The Fermi velocity of FeMo (Cmme) depends on the strain along [100] under uniaxial stress. We look for the strain along [100] under uniaxial stress at which it equals 4.458 ×10⁵ m/s, within 0.007 ×10⁵ m/s. All runs use PBEsol in GPAW. Only the settings -1, 0, +1 and +2 % are available for the calculations.

We begin at 0 %. The result is 4.431 ×10⁵ m/s. We are below the target. To find the direction, we make a second run at +1 %. It yields 4.380 ×10⁵ m/s. The value moved away from the target. So the next run is at -1 %, in the opposite direction. The result is 4.459 ×10⁵ m/s. The value matches the target within the tolerance. The search is complete after three runs. The exact target of 4.458 ×10⁵ m/s would correspond, by interpolation, to about -0.96 %.

Here are all the runs in a single table. The rows follow the sequence of the work.

| strain (%) | mean Fermi velocity (×10⁵ m/s) |
|---|---|
| 0 | 4.431 |
| 1 | 4.380 |
| -1 | 4.459 |